Which of these 13 crystals of space group I-4 has an elastic constant C12 of 18 GPa, within 3 GPa? We'll check them one by one, using PBE in the unnamed code. First, the volume per atom of each candidate. These come from earlier calculations.

```
candidate   volume per atom (Å³)
ZnHgSiS4                    23.4
ZnAlGaSe4                   25.0
SiGeO4                      15.9
ZrHfTiGeO8                  10.8
ScPO4                       22.1
GaInCdSe4                   28.4
ZnHgSiTe4                   33.5
AlGaAg2S4                   21.9
AuPS4                       24.0
Si5GeC4                     12.2
AlCuSiSe4                   23.3
K2CdSiSe4                   31.2
GaAuGeSe4                   25.9
```

In crystals of space group I-4, earlier results link the two the other way round. A larger volume per atom mostly means a lower elastic constant C12. We let that steer the choice.

Let's begin with GaAuGeSe4. We get 22 GPa. Above target. Next is GaInCdSe4, whose volume per atom is larger, at 28.4 Å³. We get 22 GPa. That's above the target. We go for a larger volume per atom: K2CdSiSe4, with 31.2 Å³. Result: 17 GPa. That is close enough to 18 GPa. We are done after three runs.